Searching crystals of space group P-3m1 for a target formation energy

Among 12 crystals of space group P-3m1, the search looks for a formation energy of −2.1396 eV/atom, within 0.0700 eV/atom. Each candidate receives its own calculation with PBEsol in Quantum ESPRESSO 7.5. Below, the table shows the mean atomic mass of each candidate, available beforehand.

```
candidate,mean atomic mass (u)
GaAuTe2,130.47
Mg3SO2,22.83
MgHfCu2O4,49.24
CaBe2N2,17.22
BaAg2S2,83.44
Al3GaCu4O8,33.30
ZrHf2C3,80.71
CsAu3Se2,146.96
Ca3Cd2Hg,90.94
K2SnF6,34.54
RbAgCl2,66.06
Ge6SeS5,56.25
```

The search relies on a trend from earlier results for crystals of space group P-3m1: where the mean atomic mass is higher, the formation energy is mostly higher as well.

MgHfCu2O4 comes first and gives −1.8196 eV/atom.

That is too high, so the next candidate has a lower mean atomic mass: Al3GaCu4O8, with a mean atomic mass of 33.30 u. It gives −1.9287 eV/atom.

Too high. A candidate with a lower mean atomic mass follows, namely Mg3SO2 at 22.83 u, and yields −2.1498 eV/atom.

This crystal meets the target of −2.1396 eV/atom, so no further candidate follows.